Which of 13 crystals that contain copper has a volume per atom of 32.60 Å³, within 0.90 Å³? To answer this, the volume per atom is computed with PBEsol, using SIESTA, for one candidate at a time. The table lists each candidate together with its mean atomic mass, which is already known.

```
candidate    structure  mean atomic mass (u)
Mn2CuSbSe4          Cm                 76.38
ZnCuSi           P-62m                 52.34
In2Cu2Te3S          C2                 96.45
CuBiTe2            R3m                131.93
NiCu3             Cmmm                 62.33
NiCu2PbS4          I-4                 65.15
AlGaCu2O4         Imm2                 35.97
InCuTeS             Cc                 84.51
CsCuICl         P4/mmm                 89.70
In12CuAg2Au       Pmm2                115.88
InCuSn2         P4/mmm                103.95
Rb2CuPbBr6       Fm-3m                 92.11
Al3Cu           P4/mmm                 36.12
```

In earlier results for crystals that contain copper, those with a higher mean atomic mass mostly had a larger volume per atom. The search relies on this trend when choosing candidates.

The first candidate is InCuTeS, whose volume per atom comes out as 25.08 Å³.

This is too low, so the next candidate should have a higher mean atomic mass: In12CuAg2Au, with 115.88 u. It gives 24.00 Å³.

Here the rule of thumb fails: In12CuAg2Au moves the result away from the target. The mean atomic mass alone cannot predict the outcome, so the search proceeds. Since the result is below the target, a crystal with a higher mean atomic mass is chosen next. This is CuBiTe2, whose mean atomic mass is 131.93 u, and its result is 32.20 Å³.

This crystal meets the target of 32.60 Å³ within the tolerance, and the search ends after three runs.